Finding the pressure that gives TiPbSO2 (Amm2) a wanted density

This section searches for the pressure that brings the density of TiPbSO2 (Amm2) to 6.724 g/cm³, within 0.050 g/cm³. All runs use CHGNet 0.3.0 in the chgnet package. Our runs are limited to the settings 0, 4, 8 and 12 GPa.

The first run, at 0 GPa, gives 6.295 g/cm³.

So far the result is too low. We know that pressure raises the density. This points to 4 GPa, which yields 6.715 g/cm³.

This lies within the tolerance of the target, so the search ends after two runs.